The question is which of 11 films that contain oxygen reaches an electron affinity of 4.26 eV, within 0.10 eV. Each candidate is calculated in turn, with PBE+U in SIESTA. Before these calculations, the structures had been relaxed with PBE.

Known values of band gap from earlier calculations are given in the table for each candidate.

| candidate | crystal structure | film | band gap (eV) |
|---|---|---|---|
| NaCuO2(100) | C2/m | 11.5 Å | 0.68 |
| ZrTiO4(100) | Pmn2_1 | 3.9 Å | 4.25 |
| MgCoO2(100) | Pmn2_1 | 9.8 Å | 1.38 |
| TiGe2O6(001) | C2 | 5.9 Å | 2.87 |
| TiZnO3(010) | Pna2_1 | 5.1 Å | 3.14 |
| Mg2Ti3O8(100) | C2/m | 4.9 Å | 3.24 |
| Sr2HfTiO6(100) | I4/m | 5.7 Å | 3.79 |
| SrTiO3(100) | I4/mcm | 8.3 Å | 2.75 |
| HfTiO4(100) | I-4m2 | 7.8 Å | 3.37 |
| MgTiO3(100) | C2/m | 12.7 Å | 3.63 |
| Li2VO3(010) | Cc | 8.5 Å | 1.17 |

For films that contain oxygen, earlier results link band gap and electron affinity. A larger band gap mostly comes with a smaller electron affinity. The choice below follows this.

1. The search starts with SrTiO3(100). Result: 3.04 eV.
2. Too low. So the next candidate has a smaller band gap. This is MgCoO2(100), at 1.38 eV. Result: 3.11 eV.
3. The result is too low. Next is a crystal with a smaller band gap: NaCuO2(100), with 0.68 eV. It gives 5.11 eV.
4. A straight line through the last two results puts the target at a band gap of about 0.98 eV. Of the candidates left, Li2VO3(010) comes nearest with 1.17 eV, and it gives 3.88 eV.

Search ended. Based on the results so far and the search rule, the wanted crystal should have a band gap between 0.68 eV and 1.17 eV. No untried candidate lies in this range. The closest result was that of Li2VO3(010), with 3.88 eV.